At which biaxial strain in the (0001) plane does the minimum direct gap of Si3N4 (P31c) come to 4.51 eV, within 0.01 eV? This was determined from PBEsol calculations in Quantum ESPRESSO. Only the settings 0, +0.5, +1 and +1.5 % are accessible in the present set of runs.

Our initial setting of 0 % gives 4.60 eV. +0.5 % was tried next, because the first run, made at the end of the range of settings, gave a value that was too high and left candidates on one side only. It gave 4.51 eV. This lies within the tolerance, and the search for 4.51 eV ended after two runs.